Selection of a crystal from crystals that contain scandium by its density

Among 12 crystals that contain scandium, one with a density of 5.1 g/cm³ (within 0.1 g/cm³) is sought. Candidates are calculated one after the other with LDA in CP2K 2026.2. The following table lists the mean atomic mass of the candidates, which is known beforehand.

```
candidate      structure  mean atomic mass (u)
Sc2AlInN4           C2/m                  36.0
Sc2Te2Se             R3m                  84.8
Sc2Al2GaN5          Imm2                  28.4
Sc3GaN4             Pmmm                  32.6
YScInN3             P2/m                  48.5
YScInN3             Pmmm                  48.5
ScGaO3              C2/m                  32.5
ScAlN2             P-6m2                  25.0
Sc2SbAsTe2Se4         Pm                  85.8
Sc3In2N5            C2/m                  43.5
ScTe           NiAs type                  86.3
Sc2AlInN4           R-3m                  36.0
```

Among crystals that contain scandium, mean atomic mass and density mostly rise together according to earlier results. This trend was used to pick the next candidate.

The search begins with ScAlN2. Its density comes out as 3.7 g/cm³.

To bring the result up, YScInN3 (P2/m) was tried, having a higher mean atomic mass of 48.5 u. It gives 6.5 g/cm³.

This is too high, so a crystal with a lower mean atomic mass is taken next: Sc2Al2GaN5, with a mean atomic mass of 28.4 u. It gives 4.0 g/cm³.

The value is too low. A candidate with a higher mean atomic mass, Sc3In2N5 at 43.5 u, was calculated next and yields 6.3 g/cm³.

Too high a value is obtained, so the search moves to a lower mean atomic mass. ScGaO3, at 32.5 u, gives 5.1 g/cm³.

The search is complete: ScGaO3 gives 5.1 g/cm³, after five runs in total.